**Finding a suitable formation energy among crystals that contain cadmium**

Which of 9 crystals that contain cadmium has a formation energy of -1.69 eV/atom, within 0.07 eV/atom? The formation energy was calculated for one candidate at a time with PBEsol in VASP 6.6.1.

The mean atomic mass is available for all candidates and is tabulated here.

```
candidate     structure  mean atomic mass (u)
Cd2Hg3Te2Se3        R3m                   132
ZnCd2HgS4            Pc                    77
ZnCdBi4Se8           C2                   118
Sr3CdF8            C2/m                    44
CdSi2PbO7            C2                    44
CdAu               Pmma                   155
CdCuAgSiS4          I-4                    55
AlCd2AuSe4        I-42m                    96
MgZnCdO3           P3m1                    42
```

Earlier results for crystals that contain cadmium show that those with a higher mean atomic mass mostly have a higher formation energy. This tendency guides the choice of the next candidate.

For CdCuAgSiS4, the first candidate, the calculated formation energy is -0.50 eV/atom. The value lies above the target. MgZnCdO3, whose mean atomic mass is lower at 42 u, is therefore calculated next and gives -1.69 eV/atom. The result falls within the tolerance, so this crystal is the one that was looked for, and the search ends after two runs.